## Screening crystals that contain cadmium for a crystal with a given transverse speed of sound

We search 13 crystals that contain cadmium for a transverse speed of sound of 2.056 km/s, within 0.050 km/s, running CHGNet 0.3.0 in the chgnet package for one candidate at a time.

From earlier calculations, the mean nearest-neighbour distance of each candidate is already known:

| candidate | structure | mean nearest-neighbour distance (Å) |
|---|---|---|
| MgZn4CdO6 | P3m1 | 2.01 |
| Zn2CdO3 | Cmc2_1 | 2.04 |
| MgCd2HgO4 | R3m | 2.15 |
| Cd2SeS | P-4m2 | 2.60 |
| CdS | zinc blende | 2.57 |
| La2CdNiO6 | R-3 | 2.03 |
| CdAg | WC type | 2.98 |
| MgCd2CoO4 | R3m | 2.05 |
| CdPd | WC type | 2.83 |
| Mg3CdO4 | Pm-3m | 2.22 |
| Cd5CoO6 | P3m1 | 2.16 |
| HfCd2 | cubic Laves | 2.98 |
| ZnCd3S4 | P-43m | 2.46 |

Earlier results for crystals that contain cadmium show that those with a larger mean nearest-neighbour distance mostly have a lower transverse speed of sound. We use this to guide the choice.

The first candidate is MgCd2HgO4, with a transverse speed of sound of 1.567 km/s. That's too low, so next is a crystal with a smaller mean nearest-neighbour distance: MgZn4CdO6, at 2.01 Å. It gives 2.390 km/s. Following a straight line through the last two points, we look for a mean nearest-neighbour distance near 2.07 Å. That leads to MgCd2CoO4 (2.05 Å), with a result of 2.044 km/s. That matches the target within the tolerance. This crystal is the one we were looking for.